Tuning the density of CdSn2Pb3S6 (Cmmm) by biaxial strain in the (100) plane

The target is a density of 6.40 g/cm³ for CdSn2Pb3S6 (Cmmm), with a tolerance of 0.02 g/cm³. The biaxial strain in the (100) plane is varied between runs, each calculated with MACE-MPA-0 in MACE 0.3.16. At settings other than -1.5, -0.75, 0, +0.75 and +1.5 %, no runs could be done.

Starting at +0.75 %, one obtains 6.24 g/cm³.
It is known that stretching a crystal usually lowers its density. With the current value too low, the search therefore moves to 0 %, where the result is 6.32 g/cm³.
Drawing a straight line through the two most recent results gives an estimate of about -0.75 %. At the nearest available setting, -0.75 %, the value is 6.39 g/cm³.
This lies within the tolerance, and the search ends after three runs.